# Finding a crystal with a wanted effective hole mass among crystals that contain indium

Here we look for a crystal with an effective hole mass of 0.62 mₑ, within 0.10 mₑ, among 12 crystals that contain indium. One candidate at a time is calculated with PBE using CP2K. One detail to keep in mind is that the crystal structures were relaxed with PBEsol before these calculations were made.

Earlier calculations give the band gap of each candidate, listed in the table below.

| candidate | structure | band gap (eV) |
|---|---|---|
| ScAlGaInS6 | R3 | 1.24 |
| YAl2InO6 | Cm | 3.02 |
| Sc6Al4GaInN12 | P-1 | 1.12 |
| RbInBrCl | P4mm | 2.56 |
| NaLiIn2Se4 | I-4 | 1.58 |
| Ga4In3P7 | R3m | 0.78 |
| ScGaIn2O6 | R3 | 2.49 |
| Y3Al2InN6 | P3m1 | 1.32 |
| BaAlInO4 | R3m | 1.74 |
| AlGa4In2P7 | Imm2 | 1.35 |
| CsInSe3 | P2_1/c | 1.36 |
| AlGaInN3 | Imm2 | 1.21 |

Among crystals that contain indium, those with a larger band gap have mostly shown a larger effective hole mass in earlier results. That rule guides the choice here.

1. We begin with ScGaIn2O6. Its calculated effective hole mass is 2.01 mₑ.
2. Because the result is too high, we choose BaAlInO4, whose band gap of 1.74 eV is smaller. Its result is 3.53 mₑ.
3. Contrary to expectation, BaAlInO4 moved the result away from the target. The band gap alone does not decide the outcome, and the search goes on. Because the result is too high, we choose Ga4In3P7, whose band gap of 0.78 eV is smaller. Its result is 0.21 mₑ.
4. Using a straight line through the two latest results, the estimate is a band gap of about 0.90 eV. Of the candidates left, Sc6Al4GaInN12 (1.12 eV) is closest, and its result is 0.60 mₑ.

This is the crystal we were looking for, so the search is finished.